### Search over strain along [010] under uniaxial stress for a target mean nearest-neighbour distance of TiSi (Cmmm)

Calculations with PBEsol in VASP 6.6.1 are used to find the strain along [010] under uniaxial stress at which the mean nearest-neighbour distance of TiSi (Cmmm) comes to 2.6365 Å, within 0.0030 Å. The choice of setting is confined to -3, -1.5, 0, +1.5 and +3 %, as runs cannot be performed anywhere else.

A first run was made at 0 %, giving 2.6169 Å. This value is too low, and from a single run the direction of the correction cannot be told, so a second run was made at −3 %. It gave 2.6454 Å. The linear estimate based on the last two runs is about −2.1 %. Since −1.5 % is the nearest available setting, it was chosen, giving 2.6301 Å. No available setting meets the tolerance. The results for the neighbouring settings −3 % and −1.5 % enclose the target of 2.6365 Å, and the closer of the two is obtained with −1.5 %, at 2.6301 Å. Linear interpolation between them places the target at about −2.1 %.